Selecting the share of S replaced by Se for a given volume per atom in BaAg2GeS4 (I-42m)

At which share of S replaced by Se does the volume per atom of BaAg2GeS4 (I-42m) come to 24.4 Å³, within a tolerance of 0.2 Å³? Calculations with PBEsol, carried out in VASP 6.6.1, are used to answer this. Runs were possible at 0, 25, 50, 75 and 100 % only, and the discussion below is confined to these settings.

As a starting point, the calculation at 25 % gives 23.5 Å³. The result is too low. Since one run alone does not indicate the direction in which to proceed, a further calculation follows at 75 %, which yields 25.1 Å³. Drawing a straight line through the two most recent results, the target would be met at approximately 53 %. The calculation is therefore made at 50 %, the nearest available setting, and gives 24.3 Å³. The deviation from the target is within the tolerance. The search is accordingly complete after three runs.